Selecting a crystal from crystals of the NiAs type by its mean nearest-neighbour distance

The aim is to find which of 13 crystals of the NiAs type has a mean nearest-neighbour distance of 2.488 Å, within 0.030 Å. The mean nearest-neighbour distance is calculated for one candidate at a time, with revPBE in GPAW 26.7.0. The mean atomic mass of each candidate is already known and listed below.

```json
[
  {"candidate": "CoSe", "mean atomic mass (u)": 69},
  {"candidate": "HfC", "mean atomic mass (u)": 95},
  {"candidate": "SiC", "mean atomic mass (u)": 20},
  {"candidate": "PtSn", "mean atomic mass (u)": 157},
  {"candidate": "TiSe", "mean atomic mass (u)": 63},
  {"candidate": "YTe", "mean atomic mass (u)": 108},
  {"candidate": "WC", "mean atomic mass (u)": 98},
  {"candidate": "IrSn", "mean atomic mass (u)": 155},
  {"candidate": "ZrSe", "mean atomic mass (u)": 85},
  {"candidate": "SnSe", "mean atomic mass (u)": 99},
  {"candidate": "ZrS", "mean atomic mass (u)": 62},
  {"candidate": "TaCu", "mean atomic mass (u)": 122},
  {"candidate": "ZrTe", "mean atomic mass (u)": 109}
]
```

Within crystals of the NiAs type, earlier results show a trend. Those whose mean atomic mass is higher mostly have a mean nearest-neighbour distance that is larger. This trend guides which candidate is taken next.

The first candidate is IrSn. Its mean nearest-neighbour distance comes out as 2.730 Å.

Since the result lies above the target, a crystal with a lower mean atomic mass is taken next: TaCu, at 122 u, which gives 2.491 Å.

The result meets the target of 2.488 Å within the tolerance. This crystal is the one sought, and the search ends after two runs.